A chosen volume per atom sought among crystals of space group P-43m

A crystal with a volume per atom of 22.3 Å³, within 0.9 Å³, was sought among 15 crystals of space group P-43m. The volume per atom was calculated for one candidate after another with HSE06 in the unnamed code.

For each candidate, the mean atomic mass, which was known beforehand, is given in the following table.

```
candidate	mean atomic mass (u)
Cu3AsSe4	72.7
Mg3CdSe4	62.7
MgZn7Si4	49.5
In4Bi3Sb	151.0
InAu4Pd7	137.3
KLi7O4	12.6
HgPb3S4	118.8
Ga4SbP3	61.7
Na3VTe4	78.8
ZnHg3Te4	147.2
ZrTi3Ni4Ge4	63.3
Zr4PdPt3Ge4	112.3
MgCd3Se4	84.7
ScIn3N4	55.7
K5Li3O4	23.4
```

Earlier results for crystals of space group P-43m show that those with a higher mean atomic mass mostly have a larger volume per atom, and this was used to guide the choice of candidates. The first calculation was done for ScIn3N4 and gave a volume per atom of 15.2 Å³. To bring the result up, MgCd3Se4 was taken next, as its mean atomic mass of 84.7 u is higher. It gave 28.3 Å³. A linear estimate from the last two results places the target at a mean atomic mass of about 71.4 u. The nearest remaining candidate is Cu3AsSe4, at 72.7 u, which gave 21.6 Å³. The tolerance is met, so this is the crystal that was being looked for.